Among 9 sheets that contain sulfur, which reaches a maximum atomic spin moment of 2.733 μB to within 0.070 μB? GPAW 26.7.0 calculations with LDA, one candidate at a time, will tell. The calculations use structures relaxed previously with PBE+D3(BJ). Earlier calculations give the following densities of states near the Fermi level for the candidates.

```
candidate	form	DOS within 0.2 eV of the Fermi level (states/eV per atom)
HfVS4	4 layers	0.591
TiPS3	single layer	0.603
NbVSnS6	single layer	0.544
VS2	parallel, S over a hollow	0.936
MnS2	parallel, S over S	0.438
VPtSe3S	2 layers	0.500
VSnS4	single layer	0.477
TaVSnS6	2 layers	0.479
Cr2SeS2	parallel, S over S	0.767
```

Guide for the choice: in earlier results for sheets that contain sulfur, the maximum atomic spin moment was mostly smaller where the density of states near the Fermi level was higher.

VS2 comes first and gives 0.137 μB. Too low, so next comes a crystal with a lower density of states near the Fermi level: MnS2, at 0.438 states/eV per atom. It gives 2.688 μB. That is the crystal sought. Search complete after two runs.